## Screening crystals of space group I-42m by formation energy

Our goal is a formation energy of −2.489 eV/atom, within 0.100 eV/atom, among 13 crystals of space group I-42m. We run PBE in SIESTA on one candidate at a time. We start from the volume per atom of each candidate, which earlier calculations provide. The table shows the values.

| candidate | volume per atom (Å³) |
|---|---|
| RbScTi2O6 | 11.574 |
| Li3PS4 | 20.049 |
| Li3PSe4 | 23.790 |
| AlGa3P4 | 21.240 |
| LaAl2BiO6 | 11.166 |
| In4As3P | 29.230 |
| RbScNb2O6 | 12.638 |
| Ta3GeO8 | 11.581 |
| LaScAl2O6 | 10.479 |
| Cu2GeO4 | 12.397 |
| BaSrHf2O6 | 14.451 |
| Zr3GeO8 | 11.293 |
| ZnAg2SiS4 | 21.719 |

Earlier results for crystals of space group I-42m show that those with a larger volume per atom mostly have a higher formation energy. We use this to guide the choice. For ZnAg2SiS4, the first crystal we try, the result is −0.458 eV/atom. We are above the target. The next crystal, Ta3GeO8, has a smaller volume per atom (11.581 Å³) and gives −2.432 eV/atom. With this result, the crystal we were after has been found.